### Finding the share of S replaced by O that sets the lattice parameter a of BaS (rock salt)

Calculations with PET-OMAD-S in UPET 0.3.1 are used to locate the share of S replaced by O at which the lattice parameter a of BaS (rock salt) equals 5.50 Å to within 0.04 Å. Runs are available only at 0, 25, 50, 75 and 100 %.

At 50 %, the starting point, the result is 6.01 Å. This is too high, and one run does not show which way to go, so a second run is made at 25 %. It gives 6.19 Å. That moved away from the target. The search turns to the other side, at 75 %, giving 5.79 Å. The step helped but did not suffice. At 100 %, further along, the result is 5.51 Å. The result matches the target of 5.50 Å within the tolerance, so the search stops after four runs.

For reference, the runs are listed below in the order performed.

```
share replaced (%)  a (Å)
50                   6.01
25                   6.19
75                   5.79
100                  5.51
```